It is asked at which pressure the lattice parameter c of Cs2NaAuCl6 (I4/mmm) reaches 10.73 Å, within 0.06 Å. The question is answered by calculations with PBE in VASP. The settings open to calculation are restricted to 0, 1.5, 3 and 6 GPa.

The first run, at 0 GPa, gives 12.00 Å. Because the current result is too high and pressure usually shortens the lattice parameters, the search proceeds to 3 GPa. The value found there is 11.15 Å. The target has been approached but not reached, and the next run is accordingly made further on, at 6 GPa. The result is 10.75 Å. With this result the target of 10.73 Å is reached within the tolerance, and the search is ended.

The runs described above are listed in the table below in the order in which they were carried out.

| pressure (GPa) | c (Å) |
|---|---|
| 0 | 12.00 |
| 3 | 11.15 |
| 6 | 10.75 |